This record follows a search for the thickness of a film with (100) faces that brings the mean nearest-neighbour distance of Li2CdSiO4 (C2/m) to 1.904 Å, within 0.001 Å. All runs used MACE-MPA-0 in MACE. Keep in mind that runs exist for 4.8, 9.6, 14.4 and 19.2 Å only.

The search begins with a run at 19.2 Å. The result is 1.916 Å.

With the first run at the edge of the range and its value too high, there is just one direction left. We continue with 9.6 Å and obtain 1.909 Å.

Right direction, not far enough. The next run is at 4.8 Å, which gives 1.904 Å.

This meets the target within the tolerance. In total the search took three runs.